### A crystal with a chosen minimum direct gap from among films that contain antimony

This search covers 10 films that contain antimony and targets a minimum direct gap of 0.77 eV within 0.04 eV. The minimum direct gap is calculated for each candidate in turn, with WC in SIESTA 5.4.2.

From earlier calculations, the candidates have the following values of mean nearest-neighbour distance.

```
candidate        crystal structure                     film  mean nearest-neighbour distance (Å)
Sn2SbCl(11-20)                R-3m                    4.5 Å                               2.8122
MgGeSb2(11-20)                P3m1                    4.4 Å                               2.6256
SrCuSb(11-20)             P6_3/mmc                    4.5 Å                               2.6986
LuScBiSb(11-20)                R3m                    4.3 Å                               2.8490
AlInSbN3(100)                    –  10 Å, Sb at the surface                               1.9840
In2SbAs(11-20)                 R3m                    8.9 Å                               2.6970
AlInSbN(11-20)                P3m1                    3.9 Å                               2.0835
NaZnSb(100)                 P4/nmm                    4.4 Å                               2.7712
CdSb(001)                     Pbca                    8.5 Å                               2.7997
Sn2Sb2Se5(010)                  Cm                   11.8 Å                               2.7149
```

We are guided by a trend from earlier results for films that contain antimony: a larger mean nearest-neighbour distance mostly comes with a smaller minimum direct gap.

We start with SrCuSb(11-20), which gives 1.28 eV. To bring the value down, the search moves to a larger mean nearest-neighbour distance and takes LuScBiSb(11-20) (2.8490 Å), which gives 0.76 eV. The search ends here, since this crystal is the one that matches 0.77 eV.